**Finding the share of S replaced by Se that gives GaAg2BS4 (I-4) a chosen effective electron mass**

The task is to find the share of S replaced by Se at which GaAg2BS4 (I-4) has an effective electron mass of 0.180 mₑ, to within 0.004 mₑ. The calculations use r2SCAN+D3(BJ) in the unnamed plane-wave code. Only the following settings are available for runs: 0, 25, 50, 75 and 100 %.

The run at 75 % comes first and gives 0.166 mₑ. We are below the target and do not yet know in which direction the value rises, so a second run is made at 50 %. It yields 0.179 mₑ. The value falls within the tolerance, so no further runs are needed. In all, the search took two runs.